Finding the biaxial strain in the (001) plane that gives RuO2 (rutile) a chosen strain normal to the plane

Which biaxial strain in the (001) plane yields a strain normal to the plane of -0.9 % (within 0.2 %) for RuO2 (rutile)? We answer with GFN1-xTB calculations in tblite 0.8.0. The set of possible settings consists of -2.4, -1.2, +1.2 and +2.4 % and nothing in between.

At -2.4 %, the first calculation yields 1.7 %.

The current result is too high. We use the fact that a crystal that is stretched in a plane usually gets thinner across it and choose +1.2 % as the next setting. This run gives -0.9 %. That is close enough to the target -0.9 %, and the search ends. It takes two runs in total.